Finding the share of Pd replaced by Co that gives Pd (fcc) a target maximum atomic spin moment

At which share of Pd replaced by Co does the maximum atomic spin moment of Pd (fcc) come to 1.87 μB, within 0.02 μB? We answer this with calculations using PBE in SIESTA 5.4.2. A relaxation with PBEsol precedes these calculations and fixes the structures. We restrict the calculations to the settings 25, 50, 75 and 100 %, since the setup admits no others.

We begin with a run at 100 %. It gives 1.61 μB.

With the first setting at the edge of the range and its value too low, the search has only one direction to go. It proceeds to 50 %, which gives 1.88 μB.

This is close enough to the target of 1.87 μB, and the protocol ends after two runs.

We interpolate between the runs and find 1.87 μB at about 51.9 %.